At which strain along [001] under uniaxial stress does the volume per atom of TaNb4N5 (Cm) come to 10.77 Å³, within 0.01 Å³? This was determined from PET-MAD-S 1.6 calculations performed in UPET 0.3.1. Runs are available at -3, -2, -1 and 0 % and at no other settings.

An initial calculation at 0 % returned 10.90 Å³. The current result was too high, and given that stretching a crystal usually gives it more volume, the appropriate next setting was −1 %. This run returned 10.84 Å³.

The last two results, joined by a straight line, point to about −2.2 %. A calculation at the nearest available setting, −2 %, gave 10.77 Å³. The result is within the tolerance, and no further runs were needed. In total the search took three runs.

The following table gathers every run mentioned in this section, arranged in the order in which each was made.

```
strain (%),volume per atom (Å³)
0,10.90
-1,10.84
-2,10.77
```